We seek, among 13 crystals that contain tantalum, one whose formation energy is -2.69 eV/atom within 0.10 eV/atom, calculating the formation energy of one candidate at a time with MACE-MPA-0 in MACE.

Earlier calculations give the following values of mean nearest-neighbour distance for the candidates.

| candidate | structure | mean nearest-neighbour distance (Å) |
|---|---|---|
| TaNbAg2S6 | Pmc2_1 | 2.40 |
| Ti3TaSi8 | Pmm2 | 2.50 |
| Mg2TaPt3 | P4/mmm | 2.78 |
| TaWSi2Ge2 | Cm | 2.67 |
| Lu2TaN3O | Immm | 2.04 |
| KSrTaNbO6 | F-43m | 2.19 |
| TaNbAg2O6 | R3 | 2.04 |
| ZrTa2SiO8 | P-4m2 | 1.98 |
| TiTaN2 | P-6 | 2.05 |
| TaVBe2Ga2 | P-6m2 | 2.36 |
| ZrTaAlC | P3m1 | 2.39 |
| LiTa2Au | Pmmm | 2.68 |
| Ta2WN3 | R32 | 2.20 |

For crystals that contain tantalum, earlier results indicate that mean nearest-neighbour distance and formation energy mostly rise together: a larger mean nearest-neighbour distance usually means a higher formation energy. The next candidate is picked on this basis. For LiTa2Au, the first candidate, the formation energy is 0.18 eV/atom. The result exceeds the target. Next: ZrTa2SiO8, whose mean nearest-neighbour distance is smaller (1.98 Å). Result: -2.67 eV/atom. This meets the target of -2.69 eV/atom, so the search ends with this crystal.